This search looks for the share of S replaced by Se that brings the mean nearest-neighbour distance of WS2 (R3m) to 2.5171 Å. A deviation of up to 0.0100 Å is accepted. All runs use MACE-MPA-0+D3(BJ) in MACE. The set of possible settings was limited to 0, 16.7, 50, 83.3 and 100 %.

A first calculation at 0 % returns 2.4090 Å. Since the first setting lies at one end of the range, a result that is too low leaves only one side open. The search moves to 50 %. This run gives 2.4494 Å. The result moved toward the target but fell short. We continue to 100 %. This gives 2.5391 Å. By a linear estimate, the target lies at roughly 88 %. The run is made at 83.3 %, the nearest available setting. It returns 2.4866 Å. Neither 83.3 % nor 100 % gives a result within the tolerance. Their results lie on opposite sides of the target of 2.5171 Å. The closest value is 2.5391 Å, from 100 %. Linear interpolation between them gives approximately 93 %.